Among 14 crystals that contain iridium, which has a density of states near the Fermi level of 0.97 states/eV per atom, within 0.03 states/eV per atom? We calculate the density of states near the Fermi level for one candidate after another with PBE in CP2K 2026.2. The geometries used here come from an earlier relaxation with PBEsol. The table lists the known mean atomic mass of every candidate.

| candidate | mean atomic mass (u) |
|---|---|
| IrRuGe2 (Pmn2_1) | 109.6 |
| TaAlNiIr (P4mm) | 114.7 |
| YIr2 (cubic Laves) | 157.8 |
| V2NiIrSi2 (R3m) | 68.2 |
| PtIr (R-3m) | 193.7 |
| IrRu (R-3m) | 146.6 |
| Mn2Au3Ir3 (P-4m2) | 159.7 |
| RhIr3 (I4/mmm) | 169.9 |
| VIr3 (I4/mmm) | 156.9 |
| CaMnIrP2 (I-4m2) | 69.8 |
| Fe3PdIr3 (R3) | 121.5 |
| CuIr (P3m1) | 127.9 |
| Co2PtIr (C2/m) | 126.3 |
| Al4NiIr2Ru (R-3m) | 81.5 |

Among crystals that contain iridium, a higher mean atomic mass mostly goes with a higher density of states near the Fermi level, according to earlier results. The search uses this rule. The first candidate is PtIr. Its density of states near the Fermi level comes out as 1.33 states/eV per atom. The value exceeds the target, so the choice moves to a lower mean atomic mass. IrRu (146.6 u) gives 0.88 states/eV per atom. Linear estimate from the last two points: a mean atomic mass of about 156.0 u. The closest remaining candidate is VIr3, at 156.9 u, which gives 0.73 states/eV per atom. The rule of thumb fails for VIr3: its result is further from the target. The mean atomic mass does not account for everything, so the search goes on. Since the value is too low, the next candidate should have a higher mean atomic mass. RhIr3 (169.9 u) is chosen and gives 0.98 states/eV per atom. This is the required crystal. The search took four runs.